This brief records a search among 11 crystals that contain scandium for an effective electron mass of 0.307 mₑ (tolerance 0.040 mₑ). Each candidate is calculated in turn with VASP at the PBEsol level. Prior to these calculations, all structures were relaxed using PBE. Values of the minimum direct gap, known from earlier calculations, are listed for all candidates below.

```
candidate,structure,minimum direct gap (eV)
Sc4In3N7,C2/m,1.65
YSc4InN6,C2,1.39
Sc3Zn2GaO8,Cm,2.55
LaSc2AlO6,P3m1,3.10
Sc3Al2N5,Immm,0.99
ScGaO3,C2/m,3.84
ScAlGa2N4,P-42m,2.69
Sc2AlBiO6,R3,2.75
Sc3BiO6,R3,3.02
LaYSc2O6,P3m1,3.60
Lu2ScInN4,R3m,1.64
```

Earlier results for crystals that contain scandium show that those with a larger minimum direct gap mostly also have a larger effective electron mass. This relation guides the choice of the next candidate.

The search starts with ScGaO3, and the result is 0.561 mₑ. The result is too high, so a crystal with a smaller minimum direct gap is taken next: LaYSc2O6, with a minimum direct gap of 3.60 eV. It gives 1.041 mₑ. For LaYSc2O6, the result departs from the target despite the trend, which indicates that factors other than minimum direct gap play a part. The search goes on. Being too high, the last result points to a smaller minimum direct gap. Sc3Zn2GaO8, with 2.55 eV, is calculated next and gives 0.385 mₑ. Since the value exceeds the target, the next candidate has a smaller minimum direct gap. This is Sc4In3N7 (1.65 eV), which yields 0.891 mₑ. Against expectation, Sc4In3N7 gives a value further from the target. Minimum direct gap evidently does not decide the outcome alone, and the search proceeds. Since the value exceeds the target, the next candidate has a smaller minimum direct gap. This is Sc3Al2N5 (0.99 eV), which yields 0.317 mₑ. This is the crystal that was sought, and the search ends here.